The question was at which shear strain between [010] and [100] the band gap of Sc2AlInN4 (C2/m) would reach 1.400 eV, within 0.008 eV. Calculations with LDA in SIESTA were used to answer it. The calculations started from structures that had already been relaxed with PBE. No settings other than 0, +2.25, +4.5 and +6.75 % could be used for the runs.

The value obtained in the first run, at 0 %, was 1.495 eV. The first run used the extreme setting at one end of the available range, and its value was already too high. Only settings on one side of it could therefore bring the value down, and the next run used +2.25 %, which gave 1.460 eV. By a linear estimate through the last two points, the target lay at about +6.1 %. At +6.75 %, the nearest setting that could be used, the result was 1.376 eV. A straight line through the last two runs reached the target at about +5.5 %. The nearest available setting was +4.5 %, which gave 1.417 eV. Neither of the neighbouring settings +4.5 % and +6.75 % gave a result within the tolerance, although the target of 1.400 eV lay between them. Of the two, +4.5 % was closer, with 1.417 eV. By a straight line between the results, the target corresponded to about +5.4 %.

The runs described above are listed in the table below in the order in which they were carried out.

\begin{tabular}{lr}
\hline
strain (\%) & band gap (eV) \\
\hline
0 & 1.495 \\
2.25 & 1.460 \\
6.75 & 1.376 \\
4.5 & 1.417 \\
\hline
\end{tabular}